Sought: one of 11 point defects in crystals that contain molybdenum with a substitution energy of 3.0 eV, within 0.2 eV. Candidates are calculated one at a time with r2SCAN+D3(BJ) in VASP. Earlier calculations give the change in volume per atom for each candidate, as follows.

| candidate | crystal structure | defect | change in volume (%) |
|---|---|---|---|
| WMoTeS3 | P3m1 | Sb-doped, cell of 24 atoms | 4.033 |
| WMo3Te8 | Pm | Sb-doped, cell of 24 atoms | −2.438 |
| ReW2MoSe8 | Pmm2 | As-doped, cell of 24 atoms | −1.559 |
| TiMoSe2S2 | P3m1 | As-doped, cell of 24 atoms | −0.780 |
| TaMoTe2Se2 | P3m1 | Br-doped, cell of 24 atoms | −1.016 |
| NbW2MoSe8 | Pmm2 | Cl-doped, cell of 24 atoms | −2.106 |
| TaMoSe2S2 | P-6m2 | Bi-doped, cell of 24 atoms | 4.476 |
| W2Mo2Se3S5 | P3m1 | Sb-doped, cell of 36 atoms | 1.575 |
| NbMo3S8 | Pmm2 | Al-doped, cell of 24 atoms | 1.666 |
| TiPdMoS6 | Cm | Sb-doped, cell of 27 atoms | 1.351 |
| W3MoTe2Se6 | Pmm2 | Sb-doped, cell of 24 atoms | −0.042 |

Among point defects in crystals that contain molybdenum, those with a larger change in volume per atom have mostly had a higher substitution energy in earlier results, and the search uses this.

Sb-doped WMo3Te8 is calculated first and gives 0.9 eV.

The result lies below the target, so Sb-doped W3MoTe2Se6 is tried next, as its change in volume per atom is larger (−0.042 %). It gives 1.4 eV.

The value falls short of the target, so the next candidate has a larger change in volume per atom. Al-doped NbMo3S8, at 1.666 %, gives 3.1 eV.

This is within the tolerance, and the search stops at this crystal after three runs.